### The electron affinity of films with (001) faces and the search for a target value

Which of 11 films with (001) faces has an electron affinity of 2.8 eV, within 0.1 eV? To answer this, the electron affinity was calculated one candidate at a time using TPSS in VASP. The crystal structures used here had already been relaxed with r2SCAN before these calculations were carried out.

The following table summarises the band gap of each candidate as known from earlier calculations.

```
candidate,crystal structure,film,band gap (eV)
SiO2(001),P4_12_12,7.1 Å,3.954
MgTe(001),rock salt,14.9 Å,0.711
CsReO4(001),I4_1/amd,7.3 Å,4.461
NaI(001),rock salt,12.8 Å,4.087
HfO2(001),rutile,8.0 Å,3.455
In2AsP(001),P2_13,11.1 Å,0.621
HfSnO4(001),P2_1/m,13.6 Å,2.391
NaSbO2(001),C2/c,8.7 Å,1.975
BeO(001),P4_2/mnm,8.1 Å,5.654
AgCl(001),rock salt,13.6 Å,1.099
SrZrO3(001),Pnma,8.6 Å,3.685
```

Among films with (001) faces, previous results suggest that when the band gap is larger, the electron affinity is mostly smaller, so this relation was used to select candidates.

The search begins with SiO2(001), for which the calculation gives 4.1 eV. The result is too high, which points to a larger band gap. The next candidate is therefore BeO(001), with a band gap of 5.654 eV, and it gives 1.3 eV. According to a straight line through the last two results, a band gap of about 4.743 eV should meet the target. The closest of the remaining crystals is CsReO4(001), with 4.461 eV, which gives 2.8 eV. This meets the target of 2.8 eV within the tolerance, so the search ends with this crystal after three runs.